**Searching crystals that contain indium for a given estimated Vickers hardness**

So we have 15 crystals that contain indium to pick from. Target estimated Vickers hardness: 4.5 GPa, tolerance 0.1 GPa. Calculations are PBEsol in VASP, one crystal at a time. Here is what earlier calculations give for the formation energy of each candidate.

| candidate | structure | formation energy (eV/atom) |
|---|---|---|
| Ga2InSb3 | Imm2 | -0.0967 |
| In4SbAs2P | P-42m | -0.1407 |
| AlIn2Sb3 | I-4m2 | -0.0774 |
| Al3In3SbAs3P2 | P31m | -0.2690 |
| AlGa2In2Sb5 | R3m | -0.0763 |
| In6SbAs2P3 | P-4m2 | -0.1534 |
| Al2InAs2N | I-4m2 | -0.3532 |
| GaIn2As3 | P3m1 | -0.2087 |
| GaIn2SbAs2 | Cm | -0.1578 |
| Ga2InP3 | P3m1 | -0.3057 |
| Al2GaInB2Sb6 | C2 | 0.2228 |
| Al3InAs3P | Amm2 | -0.3876 |
| Al2InAs3 | P3m1 | -0.3308 |
| Al2In2Sb3P | Pmm2 | -0.1336 |
| In4As3P | Amm2 | -0.1910 |

For crystals that contain indium, a higher formation energy mostly goes with a lower estimated Vickers hardness. That is what earlier results show. So it guides our choice.

1. First candidate: Al3InAs3P. Result: 5.6 GPa.
2. Above target. Next is In4As3P, whose formation energy is higher, at -0.1910 eV/atom. We get 4.1 GPa.
3. From the last two points, a straight line gives a formation energy of roughly -0.2434 eV/atom. Al3In3SbAs3P2 is closest among the rest, at -0.2690 eV/atom. We get 4.7 GPa.
4. A linear estimate from the last two results says: formation energy near -0.2430 eV/atom. The nearest candidate left is GaIn2As3, with -0.2087 eV/atom. Result: 4.5 GPa.

That is close enough to 4.5 GPa. We are done after four runs.